Tuning the density of MgNi3C (Pm-3m) by biaxial strain in the (001) plane

Using VASP with PW91, runs at several values of the biaxial strain in the (001) plane are made until the density of MgNi3C (Pm-3m) is within 0.02 g/cm³ of 6.43 g/cm³. Runs are available only at the following settings: -3.6, -2.4, -1.2 and 0 %.

At 0 %, the starting point, the result is 6.32 g/cm³. So far the result is too low. It is known that stretching a crystal usually lowers its density, which points the search toward -2.4 %. That run gives 6.52 g/cm³. A linear estimate from the last two runs points to about -1.3 %. The run is made at -1.2 %, the nearest available setting, and yields 6.42 g/cm³. That falls within the tolerance, which completes the search in three runs.